### Finding a target density among crystals of space group Im-3m

The task is to find, among 11 crystals of space group Im-3m, a crystal whose density is 7.051 g/cm³ within 0.400 g/cm³. I run PBE in VASP for one candidate after another.

I list the known mean atomic mass for each candidate here.

| candidate | mean atomic mass (u) |
|---|---|
| P3C | 26.23 |
| WS3 | 70.00 |
| Ta4Ga | 158.70 |
| Tb4S | 133.56 |
| PbB4 | 50.09 |
| Al4P | 27.78 |
| Sn4As | 109.95 |
| LiBe4 | 8.60 |
| GaS3 | 41.48 |
| Pt3Te | 178.21 |
| Bi | 208.98 |

For crystals of space group Im-3m, a higher mean atomic mass has mostly gone with a higher density in earlier results, and this guides my choice.

I start with Al4P. The calculation gives 2.384 g/cm³. The result is below the target. I therefore choose Sn4As, with a higher mean atomic mass of 109.95 u, and get 5.899 g/cm³. A straight line through the last two results puts the target at a mean atomic mass of about 136.88 u. Of the candidates left, Tb4S comes nearest (133.56 u), and it gives 7.685 g/cm³. After three runs, I have not found the crystal I am looking for. The results so far and the rule that guided the search put its mean atomic mass between 109.95 u and 133.56 u, but none of the candidates I have not yet tried falls in that range. The closest result was for Tb4S, at 7.685 g/cm³.